## Finding the biaxial strain in the (0001) plane that gives Ga3InS4 (P3m1) a target band gap

We look for the biaxial strain in the (0001) plane at which Ga3InS4 (P3m1) has a band gap of 1.69 eV, within 0.03 eV, and run r2SCAN+D3(BJ) calculations in VASP to find it. A run is possible at -1, 0, +1 and +2 %, and at no setting in between or beyond.

A first run at +2 % returns 1.38 eV. The search opens at the extreme setting, and the result falls short of the target. Settings on one side are all that is left, and the next run, at 0 %, yields 1.75 eV. The runs at 0 % and +2 % enclose the target. A run at +1 %, between the two, yields 1.60 eV. The search ends without a match. The target of 1.69 eV lies between the results for the neighbouring settings 0 % and +1 %, yet both miss the tolerance. Of the two, 0 % comes closest with 1.75 eV. Linear interpolation puts the target at roughly +0.4 %.